The task is to find the thickness of a film with (11-20) faces giving KBrO3 (R3m) a band gap of 4.72 eV, to within 0.02 eV. Runs are done with r2SCAN in the unnamed code. Runs are possible only at 8.9, 11.8, 14.8 and 17.8 Å.

Run 1 at 11.8 Å gives 4.58 eV. Too low. One point gives no direction, so the second run is at 17.8 Å, giving 4.38 eV. The last step went the wrong way, so the next run is at 8.9 Å, on the other side. It gives 4.73 eV. This is within tolerance of the target, so the search ends.